At which biaxial strain in its plane does the band gap of Sn2SO (single layer) come to 1.54 eV, to within 0.02 eV? Calculations with RPBE in Quantum ESPRESSO are used to answer this. The structural parameters on which these values rest were obtained in an earlier relaxation with PBEsol. Calculations are available only at the following settings: -2, -1, 0, +1 and +2 %.

The first run, at +1 %, gives 1.64 eV. This is above the target. Since a single run does not show which direction to take, a second run is made at +2 %. It gives 1.74 eV. A straight line through the last two runs reaches the target at about 0.0 %. The nearest available setting is 0 %, which gives 1.55 eV. The result is within the tolerance, so no further run is needed. In total, three runs were made.

The runs described above are listed below in the order in which they were carried out.

| strain (%) | band gap (eV) |
|---|---|
| 1 | 1.64 |
| 2 | 1.74 |
| 0 | 1.55 |